### Search for a given electron affinity in films that contain tellurium

Target: an electron affinity of 3.73 eV, within 0.03 eV, among 10 films that contain tellurium. Candidates are computed in turn with PBE in GPAW. Earlier calculations give the band gap of each candidate:

| candidate | crystal structure | film | band gap (eV) |
|---|---|---|---|
| AlAgTeSe(010) | Cc | 13.2 Å | 1.471 |
| ZnCdTe2(11-20) | R3m | 6.8 Å | 1.566 |
| NaAuTe(11-20) | P6_3/mmc | 7.1 Å | 1.427 |
| MgTe(110) | zinc blende | 20.7 Å | 2.433 |
| ZnTe(110) | zinc blende | 17.5 Å | 1.454 |
| Tl2CdSnTe4(100) | I-42m | 13.0 Å | 0.824 |
| CdGe2Te3(11-20) | – | 13 Å, Cd at the surface | 0.465 |
| Cd3TeSeS(11-20) | P3m1 | 8.8 Å | 1.342 |
| Li4In2Te3(111) | – | 11 Å, In at the surface | 1.663 |
| InAuTe2(11-20) | R3m | 4.6 Å | 1.506 |

Among films that contain tellurium, those whose band gap is larger have mostly shown a smaller electron affinity in earlier results. The search uses this as a guide.

1. First up is AlAgTeSe(010), at 3.96 eV.
2. This is too high. The next candidate should have a larger band gap. Li4In2Te3(111), at 1.663 eV, gives 2.78 eV.
3. From the last two results, a straight line points to a band gap near 1.508 eV. InAuTe2(11-20) is nearest among those left, with 1.506 eV, and gives 3.84 eV.
4. Linear estimate: a band gap of about 1.522 eV. Nearest remaining candidate ZnCdTe2(11-20) (1.566 eV), result 3.72 eV.

That matches the target of 3.73 eV, so this is the crystal sought, found after four runs.